**Cu3Au (Cu3Au type): determination of the pressure required for a specified change in volume per atom**

We require the pressure that brings the change in volume per atom of Cu3Au (Cu3Au type) to -7.97 % (tolerance 0.30 %). Runs were made with UPET 0.3.1 at the PET-OMat-S level. Calculations can only be run at the following settings: 5, 10, 15 and 20 GPa.

At 5 GPa the result is -3.23 %. Because the first setting was at the edge of the range and its value was too high, the remaining settings all lie in one direction. 10 GPa follows and returns -5.89 %.

A straight line through the last two runs suggests 13.9 GPa. The nearest setting that can be used is 15 GPa, giving -8.15 %. That lies within tolerance, and no further runs are needed.